At which biaxial strain in its plane does the minimum direct gap of Sb4Te3Se3 (single layer) reach 0.880 eV, within 0.004 eV? We answer this with calculations using PBEsol in VASP. For this question, the set of allowed settings is fixed: 0, +1.5, +3 and +4.5 %.

The first setting tried is +1.5 %, which gives 0.858 eV. This is too low. One run does not show which direction to go, so a second run is made at +3 %. It gives 0.838 eV. A straight line through the last two runs reaches the target at about -0.1 %. The nearest available setting is 0 %, and it gives 0.882 eV. This lies within the tolerance around the target, and the search is complete after three runs.

The table below lists all runs described above, in the order in which they were made.

| strain (%) | minimum direct gap (eV) |
|---|---|
| 1.5 | 0.858 |
| 3 | 0.838 |
| 0 | 0.882 |